We want the lattice parameter a of AlBSbN (P3m1) at 3.2294 Å, within 0.0030 Å, and need the pressure that gets us there. Method: rev-vdW-DF2, program: VASP 6.6.1. The available settings are limited to 0, 2, 4 and 6 GPa, and the answer must be sought among these.

We started at 0 GPa and got 3.2507 Å.
The value so far is too high. Since pressure usually shortens the lattice parameters, the next run uses 4 GPa, which gives 3.2079 Å.
The linear estimate says about 2.0 GPa. We ran the nearest available setting, 2 GPa, and got 3.2284 Å.
This falls within the tolerance of the target, and the search ends after three runs.